## Searching crystals of two elements for a wanted minimum direct gap

Using r2SCAN+SOC in the unnamed code, I compute the minimum direct gap of one candidate after another among 11 crystals of two elements until one is at 3.77 eV to within 0.10 eV.

Here is the mean nearest-neighbour distance of each candidate, as known from earlier work:

| candidate | structure | mean nearest-neighbour distance (Å) |
|---|---|---|
| SnSe | rock salt | 3.01 |
| Si4Sn | R3m | 2.40 |
| Ta2O5 | C2/c | 1.89 |
| GeC | P3m1 | 1.98 |
| AcN | wurtzite | 2.54 |
| SnS | rock salt | 2.90 |
| Si3P4 | P6_3/m | 2.23 |
| SiO2 | Pbca | 1.75 |
| GaAs | zinc blende | 2.45 |
| FeTe2 | Pnnm | 2.55 |
| PbCl2 | Pnma | 2.83 |

Earlier results for crystals of two elements show that those with a larger mean nearest-neighbour distance mostly have a smaller minimum direct gap. I use this to choose the next candidate. First run: Si3P4, with a minimum direct gap of 0.20 eV. Too low. I moved to SiO2, whose mean nearest-neighbour distance is smaller (1.75 Å), and got 6.87 eV. A straight line through the last two results puts the target at a mean nearest-neighbour distance of about 1.97 Å. Among those left, GeC comes nearest (1.98 Å), and it gives 3.51 eV. By a straight line through the last two points, the target lies at a mean nearest-neighbour distance of about 1.96 Å. Of the candidates left, Ta2O5 is closest with 1.89 Å. It gives 3.84 eV. Close enough to 3.77 eV. This is the one.